Runs with HSE06 in the unnamed plane-wave code search for the biaxial strain in the (001) plane that brings the density of Zn2GaPN4 (I-4) to 5.525 g/cm³, within 0.007 g/cm³. Runs are possible only at 0, +1, +2 and +3 %.

Starting at 0 % yields 5.617 g/cm³. So far the result is too high, and stretching a crystal usually lowers its density. That points to +1 %, which gives 5.569 g/cm³. A straight line through the last two runs reaches the target near +1.9 %. The nearest available setting is +2 %, which gives 5.525 g/cm³. That is within the tolerance of the target, so the search ends.